**Candidates from films that contain indium with a required band gap**

The question here is which of 12 films that contain indium has a band gap of 1.19 eV, within 0.07 eV. The band gap is calculated one candidate at a time with PBE in the unnamed code. The table below gives the mean nearest-neighbour distance of the candidates, as obtained in earlier calculations.

```
candidate          crystal structure                    film  mean nearest-neighbour distance (Å)
Al2InNi3(11-20)                    –  8 Å, In at the surface                               2.4661
YInB2N4(010)                      Cm                   4.3 Å                               1.6225
Sc2InN3(10-10)                 P-3m1                   8.4 Å                               2.0957
In6SbAs2P3(10-10)               P31m                  19.5 Å                               2.6112
InSb(110)                zinc blende                   7.0 Å                               2.8673
In2O3(0001)                     R-3c                  14.8 Å                               2.1179
ScInO3(11-20)                    R3c                   8.2 Å                               2.0585
In2Ag(101)                    I4/mcm                   6.7 Å                               2.8910
Ga3InP4(11-20)                  P3m1                   5.9 Å                               2.3782
GaIn3As4(11-20)                  R3m                   6.5 Å                               2.5951
MgAlInO4(11-20)                  R3m                   6.6 Å                               1.9201
InB3Sb2P2(11-20)                 R3m                   7.4 Å                               2.1190
```

Since earlier results for films that contain indium show that a larger mean nearest-neighbour distance mostly goes with a smaller band gap, the mean nearest-neighbour distance serves as a guide in this search.

The first candidate is GaIn3As4(11-20), and its band gap comes out as 0.52 eV. This is too low, so a crystal with a smaller mean nearest-neighbour distance is next: In2O3(0001), whose mean nearest-neighbour distance is 2.1179 Å. It gives 1.16 eV. This is the crystal that was looked for, so the search ends here.